Tuning the lattice parameter c of Tc (hcp) by share of Tc replaced by Co

We want the share of Tc replaced by Co at which Tc (hcp) has a lattice parameter c of 4.33 Å, to within 0.02 Å. The runs below use PBE in VASP 6.6.1. For this question, the choice is limited to 0, 25, 50, 75 and 100 %, since those are the only settings at which runs are possible.

At 50 %, the result is 4.19 Å. That is too low, and a single run does not tell us which way to move. A second run at 0 % gives 4.40 Å. A linear estimate from the last two runs puts the target near 17 %. We run at 25 %, the closest available setting, and get 4.28 Å. The target of 4.33 Å is bracketed by 0 % and 25 %, two neighbouring settings, and no available setting hits it within the tolerance. We report 25 % as the closest, at 4.28 Å. Drawing a straight line between the two results gives a crossing at about 15 %.

The table below lists all runs described above, in the order in which they were made.

```
share replaced (%)  c (Å)
50                   4.19
0                    4.40
25                   4.28
```